### Search among crystals of space group Amm2 for a target bulk modulus

This entry searches 9 crystals of space group Amm2 for one with a bulk modulus of 205.0 GPa, within 7.0 GPa. Candidates are calculated one by one with SevenNet-0 in SevenNet 0.13.0. Earlier calculations give the volume per atom of each candidate:

| candidate | volume per atom (Å³) |
|---|---|
| Hf3Co2RuB3 | 12.25 |
| SrCa5GeSnO2 | 22.89 |
| MgZnSn4O10 | 13.59 |
| Ti4Ga2Fe5Co | 13.17 |
| TiTaNbCo9 | 11.93 |
| Ag2Au2SeS | 23.12 |
| TiVSi4 | 13.56 |
| Li2TaNbO6 | 14.67 |
| Sr2NbBiO6 | 24.34 |

For crystals of space group Amm2, earlier results indicate that the bulk modulus is mostly lower where the volume per atom is larger. The search uses this to decide which candidate to try.

1. The search starts with SrCa5GeSnO2. The result is 53.0 GPa.
2. That is too low. So the next candidate has a smaller volume per atom: TiTaNbCo9, with 11.93 Å³. It gives 203.1 GPa.

This is the one that was looked for, with the target of 205.0 GPa met.